# Finding the biaxial strain in its plane that gives BiSbSe3 (single layer) a chosen maximum zone-centre phonon frequency without LO shift

For BiSbSe3 (single layer), the question is which biaxial strain in its plane brings the maximum zone-centre phonon frequency without LO shift to 211.8 cm⁻¹ within 0.6 cm⁻¹. Calculations with PET-OMAD-S+D3(BJ) in UPET were used to find out. For this part of the report, the only settings that could be modelled were 0, +0.75, +1.5 and +2.25 %.

A first run was made at 0 %, and the result is 216.2 cm⁻¹.

The first run used the setting at one end of the available range, and the value it gave was too high. This meant that only the settings on one side of it were left to try, so the next run used +0.75 %, which gave 212.1 cm⁻¹. This is close enough to 211.8 cm⁻¹ to meet the tolerance, and so the search ended.